SCAN calculations in VASP, one candidate at a time, are used to find which of 8 single layers has a band gap of 5.19 eV to within 0.20 eV.

The candidates and their mean nearest-neighbour distances, as found in earlier calculations, are as follows.

| candidate | mean nearest-neighbour distance (Å) |
|---|---|
| CdCl2 | 2.645 |
| GaTlSeS | 2.531 |
| ZrHfSe4 | 2.667 |
| Sb2Te2Se | 2.956 |
| AlN | 1.790 |
| GaBiTeSe2 | 2.759 |
| BN | 1.442 |
| GaN | 1.839 |

In earlier results for single layers, mean nearest-neighbour distance and band gap mostly move in opposite directions: a larger mean nearest-neighbour distance goes with a smaller band gap. The next candidate is chosen on that basis. The search starts at Sb2Te2Se, which gives a band gap of 0.89 eV. To bring the value up, AlN is chosen for its smaller mean nearest-neighbour distance (1.790 Å). Result: 3.43 eV. Too low, so a crystal with a smaller mean nearest-neighbour distance is next: BN (mean nearest-neighbour distance 1.442 Å). It gives 5.22 eV. This crystal matches the target within the tolerance, which ends the search after three runs.